We seek the pressure at which the change in volume per atom of HgSnPb2 (Cm) reaches -9.5 % within 0.3 %, using calculations with PBEsol in SIESTA 5.4.2. Computations were restricted to 1.5, 3, 4.5 and 6 GPa.

We start at 4.5 GPa, which gives -7.6 %. The value is too high. Since a single run gives no direction, a second run follows at 1.5 GPa, giving -3.0 %.

A straight line through the last two runs reaches the target at about 5.7 GPa. The nearest available setting, 6 GPa, gives -9.5 %. The result matches the target of -9.5 % within tolerance, and no further runs are needed.